This section asks which of 15 crystals of space group Pm reaches a Young's modulus of 33 GPa, to within 1 GPa. Candidates are calculated one by one with rVV10 in the unnamed code. For each candidate, the formation energy is available from earlier calculations. The table that follows gives these values.

| candidate | formation energy (eV/atom) |
|---|---|
| Nb2S3O | −1.463 |
| ReMoSeS3 | −0.580 |
| Al4Si4Te3S | −0.346 |
| Bi3SbSe4S2 | −0.401 |
| BiSbAs2O8 | −1.373 |
| Ge3SnTeSe3 | −0.258 |
| WMoO6 | −2.176 |
| ZrTiP2Cl2 | −1.152 |
| As3PS6 | −0.197 |
| Ge2SeS | −0.344 |
| ZrTiSe6 | −0.895 |
| Sn4TeSeS2 | −0.472 |
| Ge4SeS3 | −0.387 |
| GePb3Se4 | −0.312 |
| Al4Si4TeS3 | −0.567 |

For crystals of space group Pm, earlier results link formation energy and Young's modulus. Those with a higher formation energy mostly have a lower Young's modulus. This relation guides the choice.

The first candidate is WMoO6. Its Young's modulus comes out as 117 GPa. The result is above the target. The next candidate, As3PS6, has a higher formation energy of −0.197 eV/atom and gives 33 GPa. The target is reached with As3PS6, which gives 33 GPa, after two runs.